**Selecting one of the films with (11-20) faces by its ionisation energy**

Which of 14 films with (11-20) faces has an ionisation energy of 6.00 eV, within 0.05 eV? We calculate the ionisation energy with PBEsol in GPAW, one candidate at a time.

The table lists the band gap for each candidate. These values come from earlier calculations.

```
candidate	crystal structure	film	band gap (eV)
Pb2TeS(11-20)	P3m1	4.3 Å	1.1
In3AsPN(11-20)	P3m1	4.0 Å	1.5
Y2ScAlO6(11-20)	P-6m2	7.0 Å	3.2
MgZn2S3(11-20)	P3m1	5.8 Å	2.6
Cd2SnTeSe2(11-20)	P3m1	4.2 Å	1.9
AlBP2(11-20)	P3m1	7.0 Å	1.1
AlInSbP(11-20)	P3m1	4.2 Å	1.7
CsRbH2(11-20)	R-3m	6.4 Å	1.7
MgSnN2(11-20)	P3m1	6.8 Å	0.5
Ga3SbAs2(11-20)	P3m1	4.1 Å	1.3
LiAgCl2(11-20)	R3m	4.0 Å	3.3
Al2PN(11-20)	R3m	3.4 Å	2.7
MgZnSe2(11-20)	R3m	4.1 Å	2.7
MgZn2CdO4(11-20)	P3m1	8.3 Å	1.3
```

Earlier results for films with (11-20) faces give a useful rule. A larger band gap mostly comes with a higher ionisation energy. So the band gap guides the choice.

The first candidate is AlInSbP(11-20). Its ionisation energy comes out at 5.46 eV. Below the target. Next candidate: MgZn2S3(11-20), with a larger band gap of 2.6 eV. Result: 6.02 eV. This is the crystal we wanted. It took two runs.